I looked for the biaxial strain in the (111) plane at which the minimum direct gap of GaP (zinc blende) hits 2.97 eV (tolerance 0.04 eV), using HSE06 in VASP. All structures had been relaxed with PBEsol before these runs. Runs are only available at -1.5, 0, +1.5 and +3 %.

At 0 % the result is 2.89 eV. Too low. With one point the direction is unclear, so a second run at +3 % gives 2.21 eV. The step went the wrong way. At −1.5 %, on the other side, I get 3.00 eV. That is within the tolerance, so the search stops here.